Screening crystals of space group Pmm2 by longitudinal speed of sound

Which of these 12 crystals of space group Pmm2 has a longitudinal speed of sound of 4.48 km/s, within 0.10 km/s? We find out by running r2SCAN in the unnamed code on one candidate at a time.

From earlier calculations we already have the volume per atom of each candidate, and we put them in a table.

```
candidate   volume per atom (Å³)
CdHgSeS                   27.402
Ca2TiSnO6                 12.512
AlGa3Bi3As                29.544
AgIrWMo                   15.332
AgPtW2                    15.657
BaSrHfTiO6                13.419
PtIrW2                    15.033
GaInAsP                   24.173
PtIrWMo                   14.969
CuIrWMo                   14.289
GaIn5N6                   14.840
InAgTeSe                  30.951
```

Earlier results for crystals of space group Pmm2 show that those with a larger volume per atom mostly have a lower longitudinal speed of sound. We use that to pick which candidate to try. We start with PtIrW2, and its longitudinal speed of sound comes out at 5.35 km/s. The result is above the target, so we go for a larger volume per atom. With GaInAsP, at 24.173 Å³, we get 4.96 km/s. That lands too high. We choose CdHgSeS, which has a larger volume per atom of 27.402 Å³, and get 3.41 km/s. Here the search comes up empty. The rule and the data so far tell us to look for a volume per atom between 24.173 Å³ and 27.402 Å³. We go through the remaining candidates, and none of them lies there. Of all the results, the value for GaInAsP, 4.96 km/s, comes nearest.